Problem: at which strain along [110] under uniaxial stress does the density of Ba2Hf2SO5 (I4/mmm) reach 7.549 g/cm³, within 0.004 g/cm³? I answer this with PBE calculations in VASP 6.6.1. Only the following settings can be computed: -2.25, -1.5, -0.75 and 0 %.

Starting at 0 %, I get 7.518 g/cm³.

-0.75 % is the next setting I try, because the value is too low and stretching a crystal usually lowers its density. It yields 7.547 g/cm³.

I am now within the tolerance of the target and stop after two runs.